Out of 10 crystals that contain silicon, we want the one with a density of 3.21 g/cm³ within 0.10 g/cm³. The density comes from PBE+D3 calculations in VASP 6.6.1, done candidate by candidate.

Below is the mean atomic mass of each candidate, known before the search starts.

| candidate | mean atomic mass (u) |
|---|---|
| SiSe2 (Ibam) | 62.01 |
| SiSn3 (P3m1) | 96.05 |
| CdSiN2 (R3m) | 42.13 |
| SrAg2Si2 (I4/mmm) | 71.91 |
| Si3N4 (P6_3/m) | 20.04 |
| ZnSiN2 (R3m) | 30.37 |
| SiGe9 (R3m) | 68.18 |
| ZnSiN2 (R-3m) | 30.37 |
| CaIn2Si2 (P4mm) | 65.18 |
| SiC (P6_3mc) | 20.05 |

Earlier results tell us that for crystals that contain silicon, the density is mostly higher when the mean atomic mass is higher. That guides the choice here.

1. We begin with CaIn2Si2 and obtain 3.94 g/cm³.
2. That is too high, so next we take a crystal with a lower mean atomic mass: SiSe2, whose mean atomic mass is 62.01 u. It gives 3.60 g/cm³.
3. Above target, so we go to CdSiN2, whose mean atomic mass is lower at 42.13 u. Result: 5.68 g/cm³.
4. The result for CdSiN2 moved away from the target, against the rule of thumb, so the mean atomic mass is not all that counts. We carry on with the search. To bring the value down we choose a lower mean atomic mass: Si3N4 has 20.04 u and gives 3.16 g/cm³.

That is close enough to 3.21 g/cm³, and this crystal is the one we were after.